At which biaxial strain in the (0001) plane does Ge2SnTe2Se (P3m1) attain a strain normal to the plane of -0.894 %, to within 0.200 %? This was determined from PBEsol calculations performed with GPAW. Calculations are available only at the following settings: -1.5, -0.75, +0.75 and +1.5 %.

We began at -0.75 %, which yields 0.749 %. It is known that a crystal that is stretched in a plane usually gets thinner across it. As the value so far was too high, the search moved to +0.75 %, where the result was -0.775 %. This agrees with the target of -0.894 % within the tolerance, and the search ends after two runs.